The task is to find which of 10 films that contain sulfur has an ionisation energy of 3.8 eV, within 0.1 eV. The ionisation energy is calculated for one candidate at a time, with PBEsol in GPAW. The following table gives the band gap of every candidate, as found in earlier calculations.

```
candidate           crystal structure                     film  band gap (eV)
AlGaS3(100)                      C2/m                   22.7 Å            0.8
Pb2TeS(11-20)                    P3m1                    8.6 Å            0.6
LiGaS2(10-10)                   P-3m1                   12.2 Å            1.4
Ga2S3(010)                         Cc                    9.6 Å            1.9
ZnCu2GeSe2S2(110)              Pmn2_1                   10.0 Å            1.0
PbSnS2(110)                    P4/mmm                    8.8 Å            0.2
ZnCd2SeS2(010)                   Imm2                   12.1 Å            1.4
Ca6Zn4S5F10(11-20)                  –  10 Å, Zn at the surface            2.5
ZnCd3Se3S(010)                     Cm                    6.2 Å            1.9
GeS2(110)                       I-42d                   13.8 Å            2.0
```

To decide which candidate to try, we rely on earlier results for films that contain sulfur, in which those with a larger band gap mostly also have a higher ionisation energy.

The search starts with AlGaS3(100), for which the result is 6.2 eV. The result is too high, so we pick PbSnS2(110), which has a smaller band gap of 0.2 eV. Its calculation gives 3.8 eV. This is the crystal we were looking for, so the search ends here after two runs.